The question is which biaxial strain in the (0001) plane brings the minimum direct gap of AlGa2N3 (P3m1) to 4.43 eV, within 0.01 eV. It is answered with G0W0@HSE06 in VASP. Structure relaxation was done with HSE06 prior to the calculations listed here. Values are available at -2, -1, 0, +1 and +2 %. Other settings have no entries.

We start at 0 %. This gives 4.38 eV.

This is too low. One run does not show which way to go, so a second run is made at −1 %. It gives 4.43 eV.

This is within the tolerance. The search ends here.